## Density of BaPt5 (P6/mmm) as a function of biaxial strain in the (0001) plane

Goal of this search: a density of 15.663 g/cm³ for BaPt5 (P6/mmm), with a tolerance of 0.020 g/cm³. The setting varied is biaxial strain in the (0001) plane. Calculations use SevenNet-0 in SevenNet. We may pick from -1.5, -0.75, 0, +0.75 and +1.5 %. No other setting can be run.

First try: 0 %. This gives 15.428 g/cm³.

We know that stretching a crystal usually lowers its density. The current value is too low. This points to -1.5 % as the next setting. The result is 15.672 g/cm³.

This is within the tolerance. The search ends.

Between the runs, an interpolation puts exactly 15.663 g/cm³ at about -1.445 %.